Using PBE in GPAW 26.7.0 with local orbitals, I look for the biaxial strain in its plane at which MnBi2Te4 (single layer) reaches an electron affinity of 4.027 eV, within 0.040 eV. I used structures that had already been relaxed with PBEsol. I can run calculations only at the following settings: 0, +1.5, +3 and +6 %.

Run one, at 0 %: 3.593 eV.
My first run used the setting at one end of the range, and its result came out too low. That leaves only settings on one side, so I ran +1.5 % next, which gives 3.793 eV.
A straight line through the last two runs reaches the target at about +3.3 %. The nearest available setting is +3 %, which gives 4.023 eV.
That is within the tolerance, so the search ends here.